## Density of CuAg2Sn (Pmn2_1) as a function of pressure

This experiment determines, with PBEsol in VASP, the pressure at which CuAg2Sn (Pmn2_1) has a density within 0.05 g/cm³ of 10.75 g/cm³. The available settings are limited to 0, 4, 8 and 12 GPa, and each run uses one of these.

First setting: 4 GPa. Result: 10.19 g/cm³. The current result is too low. It is known that pressure raises the density, so the search moves to 8 GPa, where the value is 10.48 g/cm³. The last two runs, joined by a straight line, place the target at about 11.7 GPa. At 12 GPa, the nearest setting available, the result is 10.75 g/cm³. This is within the tolerance, and the search ends.